**What share of B replaced by Ga gives Ru2B3 (P6_3/mmc) the lattice parameter c we want?**

At which share of B replaced by Ga does the lattice parameter c of Ru2B3 (P6_3/mmc) reach 12.8671 Å, give or take 0.0200 Å? Calculations with PET-OMat-S in UPET 0.3.1 can answer that. The choice is limited to the settings that can actually be calculated, namely 0, 2.38, 4.17 and 16.67 %.

We start at 16.67 % and get 13.9303 Å. The opening run sat at one end of the range of settings, and its value was too high. With only one direction left to explore, we move to 4.17 %, which produces 12.9810 Å. Drawing a straight line through the last two results puts the target near 2.7 %. We take 2.38 %, the closest setting on offer, and get 12.9126 Å. The step was in the right direction but too short, so we go on to 0 % and get 12.8724 Å. That is within the tolerance, so the search ends here after four runs.